The question is which of 15 crystals of space group P-6m2 has a maximum zone-centre phonon frequency without LO shift of 799.73 cm⁻¹, within 30.00 cm⁻¹. The maximum zone-centre phonon frequency without LO shift is calculated with PBE in VASP 6.6.1, one candidate at a time. For each candidate, the volume per atom was calculated earlier. The table below collects these values.

| candidate | volume per atom (Å³) |
|---|---|
| GaInCu2O4 | 12.86 |
| La2CdP2Te | 34.79 |
| InBC | 12.49 |
| ScAlBi2O6 | 14.11 |
| InBN2 | 11.93 |
| RbCa4AsO3 | 25.05 |
| WMoSb2 | 20.03 |
| ZrIn2S2N2 | 18.20 |
| Na6BiSb | 30.63 |
| CsBa2AsCl2 | 39.66 |
| MgSi3 | 16.55 |
| AgSi3 | 15.73 |
| OsBC | 9.45 |
| In3I2Br | 41.64 |
| VWC2 | 11.49 |

For crystals of space group P-6m2, earlier results link the volume per atom to the maximum zone-centre phonon frequency without LO shift. A larger volume per atom mostly means a lower maximum zone-centre phonon frequency without LO shift. Candidates are chosen accordingly. First, OsBC is tried. Its maximum zone-centre phonon frequency without LO shift is 1189.35 cm⁻¹. Since the value is too high, RbCa4AsO3 follows. Its volume per atom of 25.05 Å³ is larger. The calculation gives 479.85 cm⁻¹. By a straight line through the last two points, the target needs a volume per atom of about 18.02 Å³. Of the remaining crystals, ZrIn2S2N2 is closest with 18.20 Å³. It yields 581.97 cm⁻¹. Too low. The next pick is InBN2, whose volume per atom is smaller, at 11.93 Å³. It gives 792.10 cm⁻¹. Its value meets the target of 799.73 cm⁻¹ within the tolerance. The search stops with this crystal.